### Adjusting the thickness of a film with (001) faces to set the mean nearest-neighbour distance of AgP2 (P2_1/c)

Using the unnamed code with PBE, we search for the thickness of a film with (001) faces at which the mean nearest-neighbour distance of AgP2 (P2_1/c) comes to 2.285 Å within 0.001 Å. We can run calculations at 7.2, 10.9, 14.5 and 18.1 Å, and at no other settings.

We start at 10.9 Å, which gives 2.279 Å. The value is below the target. One run alone cannot tell us the direction, so we try 18.1 Å next and obtain 2.290 Å. The target lies between the results at 10.9 Å and 18.1 Å, so we try 14.5 Å, which lies between them. It gives 2.285 Å. This meets the tolerance, and the search ends here, having taken three runs in total.